The question was what biaxial strain in the (001) plane brings the density of VRuO4 (P2_1/c) to 6.74 g/cm³, give or take 0.01 g/cm³. I searched for the answer with PET-OMAD-S in UPET. Runs are possible only at -2, -1, 0, +1 and +2 %.

At 0 %, the first result was 6.60 g/cm³. The last result was too low, and since stretching a crystal usually lowers its density, -1 % was the sensible next setting. That run gave 6.68 g/cm³.

A straight line through the last two runs reaches the target at about -1.8 %. The nearest setting I could use was -2 %, and it gave 6.74 g/cm³. This meets the target of 6.74 g/cm³ within the tolerance, and I ended the search after three runs.